The aim is to find the pressure at which NbO2 (I4_1/a) has a mean nearest-neighbour distance of 1.9517 Å to within 0.0006 Å, using PET-MAD-S 1.6 in UPET. We can carry out calculations at 0, 1.5, 3 and 6 GPa, and at no other settings.

The first run, at 1.5 GPa, gives 1.9490 Å.

The current value is too low. As pressure usually brings the atoms closer together, 0 GPa is the sensible next step, and it gives 1.9516 Å. This is close enough to 1.9517 Å, and the search ends after two runs.